Which of 8 point defects in crystals that contain aluminium has a defect formation energy of 0.48 eV within 0.10 eV? To answer this, the defect formation energy was calculated candidate by candidate using r2SCAN in the unnamed code. Earlier calculations give the following values of the outward shift of the neighbours for the candidates.

```
candidate   crystal structure                                                       defect  mean outward shift of neighbours (Å)
AlInIr6                P4/mmm  Al-on-Ir antisite (next to 4 Al and 8 Ir), cell of 32 atoms                                −0.015
AlIn2AsP2                  Cm                          In-on-Al antisite, cell of 36 atoms                                 0.144
TiNbAl12W2               Pmmm            Ti-on-Al antisite (site 4 of 6), cell of 32 atoms                                −0.005
TaNb3Al12                P2/m            Ta-on-Al antisite (site 3 of 6), cell of 32 atoms                                 0.002
Li3AlGa2O6                 Cm                    O vacancy (site 2 of 4), cell of 35 atoms                                 0.100
AlIn6Sb7                   R3            Al-on-In antisite (site 2 of 2), cell of 42 atoms                                −0.129
AlGaInSb3                  Cm                          Ga-on-In antisite, cell of 36 atoms                                −0.128
Sc2AlGaN4                 I-4                                 Al vacancy, cell of 31 atoms                                 0.477
```

For point defects in crystals that contain aluminium, earlier results indicate that the defect formation energy tends to be higher when the outward shift of the neighbours is larger. This was used to select the next candidate.

For the O vacancy in Li3AlGa2O6, the first candidate, the calculated defect formation energy is 3.31 eV.

This is above the target, so a crystal with a smaller outward shift of the neighbours was chosen next: the Al-on-Ir antisite in AlInIr6, whose outward shift of the neighbours is −0.015 Å. It gives −1.45 eV.

Connecting the last two results by a straight line gives an outward shift of the neighbours of about 0.032 Å for the target. The next candidate, the Ta-on-Al antisite in TaNb3Al12 (0.002 Å), gives 1.88 eV.

Too high. Moving to a smaller outward shift of the neighbours, the next candidate is the Ti-on-Al antisite in TiNbAl12W2 (−0.005 Å), which yields 0.50 eV.

This crystal is the one sought, and the search ends after four runs.